**Finding a crystal with a given density among crystals of the CdI2 type**

The question is which of 11 crystals of the CdI2 type has a density of 5.4 g/cm³ within 0.3 g/cm³. To answer it, we calculate the density with BEEF-vdW in VASP 6.6.1, taking the candidates one by one.

As a guide, the following table gives the known mean atomic mass of each candidate.

```
candidate,mean atomic mass (u)
Cu2Rh,76.7
Hf2O,124.3
Ni2Pt,104.2
SiTe2,94.4
Cu2Ir,106.4
Ti2N,36.6
Se2C,56.7
CoNi2,58.8
Ti2O,37.2
Zr2N,65.5
Hf2N,123.7
```

Since earlier results for crystals of the CdI2 type mostly pair a higher mean atomic mass with a higher density, we can use the mean atomic mass to steer the search among these candidates.

We start with Ti2N, whose density comes out as 4.9 g/cm³. Since the value is too low, the search turns to a higher mean atomic mass, choosing Ti2O (37.2 u). It gives 5.0 g/cm³. To raise the result, a candidate with a higher mean atomic mass is selected: Se2C (56.7 u), giving 5.3 g/cm³. That falls within the tolerance, so the search ends here with this crystal after three runs.